This search uses PBEsol in GPAW 26.7.0 to find out at which share of Se replaced by S the formation energy of Al2GaInSe6 (Pm) comes to −0.73 eV/atom, within 0.01 eV/atom. The available settings are limited to 0, 16.7, 66.7, 83.3 and 100 %.

The search opens with a run at 0 %. The result is −0.63 eV/atom.

Run one used an extreme setting, and its value was too high. That leaves settings on one side only, and 16.7 % comes next, giving −0.64 eV/atom.

Still not far enough, although the direction was right. At 83.3 %, the result is −0.76 eV/atom.

A linear estimate from the last two runs points to about 67 %. The closest setting we can use is 66.7 %, and it gives −0.73 eV/atom.

With −0.73 eV/atom at 66.7 %, the target of −0.73 eV/atom is met, after four runs.

For reference, the runs described so far are collected below in the order in which they were made.

| share replaced (%) | formation energy (eV/atom) |
|---|---|
| 0 | −0.63 |
| 16.7 | −0.64 |
| 83.3 | −0.76 |
| 66.7 | −0.73 |